Which biaxial strain in the (0001) plane gives Ti2Ta2VC5 (R-3m) a volume per atom of 10.59 Å³, to within 0.03 Å³? We find out by calculating with PBE in VASP. The settings we can actually compute are -1.5, 0, +1.5 and +3 %, and that is the full list.

Our first try is at 0 %, and it comes out at 10.39 Å³.

Right now we are too low. Here the physics helps: stretching a crystal usually gives it more volume. That points us to +3 %, which gives 10.82 Å³.

The linear estimate from the last two runs puts the target at about +1.4 %. So we go to +1.5 %, the nearest setting we have, which gives 10.60 Å³.

This one lands close enough to 10.59 Å³, inside the tolerance, and the search ends.